### Which of the crystals that contain aluminium meets a target minimum direct gap?

Using Elk 10.4.9 at the LDA level, we calculate the minimum direct gap of 10 crystals that contain aluminium one at a time until a value of 2.130 eV, within 0.080 eV, is found. The geometries used here were obtained from earlier relaxations with PBE. For each candidate, the mean atomic mass is available in advance and is shown below.

```
candidate,structure,mean atomic mass (u)
YAlInN3,P3m1,45.45
AlGa2As3,I-4m2,65.20
AlP,wurtzite,28.98
Al2AsP,P3m1,39.96
ScAlInN3,P3m1,38.13
AlN,NiAs type,20.49
GaAlP2,P3m1,39.66
AlAs,wurtzite,50.95
YAlO3,cubic perovskite,32.78
Al2CdS4,I-4,42.09
```

Previous results for crystals that contain aluminium reveal an inverse correlation: those with a higher mean atomic mass mostly exhibit a smaller minimum direct gap. This informs the order of evaluation. We begin with AlAs, for which the minimum direct gap is 1.563 eV. Since the result lies below the target, the next candidate should have a lower mean atomic mass. The choice is YAlInN3 (45.45 u), giving 1.869 eV. A linear estimate based on the two latest results gives a mean atomic mass of about 40.76 u. The closest remaining crystal, Al2AsP (39.96 u), yields 1.734 eV. Al2AsP does not follow the expected trend, as its result lies further from the target. Evidently the mean atomic mass is not decisive on its own, and further candidates are calculated. With the value too low, a lower mean atomic mass is sought, and YAlO3 (32.78 u) is selected. It returns 3.366 eV. Joining the two most recent results with a straight line indicates a mean atomic mass of roughly 38.22 u. ScAlInN3, at 38.13 u, is the closest remaining choice and returns 2.119 eV. ScAlInN3 meets the target with 2.119 eV, after five runs.